The question here is which of 11 films with (110) faces that contain oxygen has an ionisation energy of 4.5 eV, to within 0.1 eV. I calculated the ionisation energy of the candidates one after another with r2SCAN, using the unnamed code.

The following table gives the previously calculated band gap for each candidate.

```
candidate	crystal structure	film	band gap (eV)
Si2N2O(110)	Cmc2_1	14.1 Å	4.33
MgZn4O5(110)	I4/mmm	8.5 Å	1.70
Ti3Pb2O8(110)	C2/m	16.0 Å	2.37
Y2Si2O7(110)	C2/m	16.3 Å	4.87
ThSiO4(110)	I4_1/amd	5.0 Å	4.37
LaBiTe2O(110)	P4/nmm	8.5 Å	0.59
Sr2HfSiO6(110)	Fm-3m	10.9 Å	1.75
LaTaO4(110)	Cmc2_1	3.8 Å	4.79
TaCrO4(110)	I4_1md	4.6 Å	1.81
BSbO4(110)	I4_1/amd	4.4 Å	2.09
ZrTiO4(110)	C2/m	3.7 Å	4.26
```

For films with (110) faces that contain oxygen, previous results indicate that the ionisation energy is mostly higher when the band gap is larger. This guided my selection.

I started the search with Ti3Pb2O8(110), whose ionisation energy came out as 5.4 eV. Since the result is above the target, the next candidate was MgZn4O5(110), with a smaller band gap of 1.70 eV. This gave 5.1 eV. The value exceeds the target. I therefore chose a candidate with a smaller band gap, namely LaBiTe2O(110) (0.59 eV), and obtained 4.5 eV. With this result inside the tolerance, I identified this crystal as the one sought.